The question is at which share of N replaced by C the lattice parameter c of InN (wurtzite) reaches 5.821 Å, within 0.002 Å. Calculations with MACE-MPA-0 in MACE 0.3.16 provide the answer. Only the settings 0, 5.56, 12.5 and 25 % can be examined, as the runs are restricted to these values.

Starting at 5.56 %, the calculation gives 5.792 Å. The result lies below the target. To find out which way to go, a further run at 25 % was performed, which gives 5.821 Å. This lies within the tolerance, and the search ended there.